## Choosing from crystals that contain bismuth by volume per atom

To find which of 9 crystals that contain bismuth comes within 0.8 Å³ of a volume per atom of 28.1 Å³, I ran SevenNet-l3i5 in SevenNet for one candidate at a time. The table gives the known mean atomic mass of each candidate.

\begin{tabular}{lrr}
\hline
candidate & structure & mean atomic mass (u) \\
\hline
YBiTeSe & R3m & 126.1 \\
InPb2BiO6 & Fm-3m & 83.4 \\
NaLiBi2O6 & R3 & 54.4 \\
LaAl2BiO6 & Fm-3m & 49.8 \\
Bi4Te3 & R-3m & 174.1 \\
YbMg2BiSb & P3m1 & 110.5 \\
AlGaBi2 & P3m1 & 128.7 \\
Sr6GaBiO2 & P4/mmm & 83.6 \\
Ru2Bi2O7 & Fd-3m & 66.6 \\
\hline
\end{tabular}

The choice of candidates rests on earlier results for crystals that contain bismuth: those with a higher mean atomic mass mostly have a larger volume per atom.

First candidate: AlGaBi2, giving 33.5 Å³. That is too high, so the next candidate has a lower mean atomic mass: YbMg2BiSb, at 110.5 u. It gives 29.6 Å³. The result is above the target, so I took InPb2BiO6, with a lower mean atomic mass of 83.4 u. It gives 15.3 Å³. Below the target. Sr6GaBiO2 has a higher mean atomic mass, 83.6 u, and gives 28.0 Å³. This crystal is the one being sought, so the search ends after four runs.